In this example we have 13 crystals that contain aluminium and want to find one whose density is 12.7 g/cm³, within 0.1 g/cm³. The density is calculated for one candidate at a time, using PBE in Quantum ESPRESSO. The following table lists the candidates together with their mean atomic mass, which is already known.

```
candidate   structure  mean atomic mass (u)
Al2GaSbAs2      I-4m2                 65.88
Ba2AlSbO6      P4/mmm                 51.94
Cs2Al2SO3        R-3m                 49.98
Sr2TaAlO6       Fm-3m                 47.92
TiNbAlRu        F-43m                 67.21
Al6AsPN4           Cm                 26.98
Al2AsP           Pmmm                 39.96
Al2Ni3Pt3        Pmmm                101.91
Ti7Al4Ag3        P4mm                 54.76
Sc2Al3GaN6       C2/m                 27.05
GaAlN2         Pca2_1                 31.18
ZnAl               Cm                 46.18
Al2Co3Cu3        R-3m                 52.68
```

Earlier work on crystals that contain aluminium shows a trend that helps here, since a higher mean atomic mass tends to come with a higher density. Following this trend, we can pick the next candidate more sensibly. For Sr2TaAlO6, the first candidate, the result is 6.6 g/cm³. That falls short of the target, so we move to a higher mean atomic mass and calculate Al2Ni3Pt3 (101.91 u). The result is 12.8 g/cm³. Since this result falls within the tolerance, we have found the crystal that matches 12.7 g/cm³, after two runs.